The search covers 11 point defects in crystals that contain aluminium. Its aim is a defect formation energy of 0.6 eV, within 0.1 eV. Each step is one calculation with MACE-MPA-0 in MACE. Earlier calculations provide the maximum shift of a host atom for all candidates. The table gives them.

| candidate | crystal structure | defect | max. shift of a host atom (Å) |
|---|---|---|---|
| Al7Cu | R-3m | Al-on-Cu antisite, cell of 32 atoms | 0.10 |
| AlGa3In2As6 | Cm | As vacancy (site 6 of 6), cell of 35 atoms | 0.66 |
| Th2AlH4 | I4/mcm | H vacancy, cell of 41 atoms | 0.15 |
| Al2AsP | Cm | Al vacancy (site 2 of 6), cell of 47 atoms | 0.46 |
| Al3GaP4 | P-43m | P vacancy, cell of 31 atoms | 0.45 |
| MgTiAl2O6 | P-3m1 | O vacancy (next to 1 Al), cell of 39 atoms | 0.47 |
| Al5GaN6 | R3 | H interstitial, cell of 49 atoms | 0.53 |
| Al4CoCu2Ir | Cmm2 | Al vacancy (site 2 of 3), cell of 31 atoms | 0.10 |
| Al2CS | R-3m | S vacancy, cell of 27 atoms | 0.10 |
| AlBSb2 | R3m | Cu interstitial, cell of 29 atoms | 0.15 |
| Al4GaAs5 | Imm2 | Al vacancy (site 1 of 2), cell of 29 atoms | 0.26 |

Earlier results for point defects in crystals that contain aluminium show a trend. Those with a larger maximum shift of a host atom mostly have a higher defect formation energy. This guides the choice of candidate.

1. Candidate one is the Al vacancy in Al4GaAs5. The calculated value is 3.2 eV.
2. The target is lower. Hence the Al-on-Cu antisite in Al7Cu is tried, whose maximum shift of a host atom is smaller at 0.10 Å. Its value is 0.2 eV.
3. The value is too low. The search moves to a larger maximum shift of a host atom. For the H vacancy in Th2AlH4, with 0.15 Å, the result is 0.6 eV.

With this result the search is complete after three runs. This crystal is the answer.